The aim is a transverse strain of −0.333 % for ZrCl4 (P2/c), within 0.070 %, and the setting to vary is the strain along [100] under uniaxial stress. Each run is a PET-MAD-S 1.6+D3(BJ) calculation in UPET 0.3.1. The runs I have available cover -2.4, -1.2, +1.2 and +2.4 % and nothing in between.

My first calculation is at −2.4 %. It gives 0.881 %.

I have a value that is too high. Because a crystal that is stretched in one direction usually shrinks across it, the next setting to try is +1.2 %, and it yields −0.294 %. This is near enough to −0.333 %, and the search is finished.